Among 11 crystals of space group Cmcm, which one has a formation energy of −0.635 eV/atom, to within 0.090 eV/atom? Each candidate is calculated in turn with PBEsol, using VASP 6.6.1.

For each candidate the mean nearest-neighbour distance is known from earlier work, and the values are shown below.

| candidate | mean nearest-neighbour distance (Å) |
|---|---|
| FeNi6Pt | 2.469 |
| CsAg2I3 | 2.978 |
| AgAuSe | 2.538 |
| LaAlO3 | 1.877 |
| VB | 1.999 |
| Hf3AlC | 2.378 |
| SrLaCuO4 | 2.094 |
| Mg3SeS2 | 2.597 |
| Na2SO4 | 1.727 |
| VZnO3 | 1.816 |
| RhRu2 | 2.627 |

Previous work on crystals of space group Cmcm shows that a larger mean nearest-neighbour distance mostly comes with a higher formation energy, which gives us a sensible order in which to try the candidates. The first candidate is SrLaCuO4, whose formation energy comes out at −2.347 eV/atom. The value lies below the target, and the next choice is therefore RhRu2, with a larger mean nearest-neighbour distance of 2.627 Å. Its result is −0.010 eV/atom. From a straight line through the two most recent results, we need a mean nearest-neighbour distance of about 2.484 Å. FeNi6Pt, with 2.469 Å, is the closest of the remaining candidates and gives −0.061 eV/atom. This is too high, so the next candidate should have a smaller mean nearest-neighbour distance: Hf3AlC, with 2.378 Å. It gives −0.642 eV/atom. The target of −0.635 eV/atom is met within the tolerance, so this is the crystal we wanted.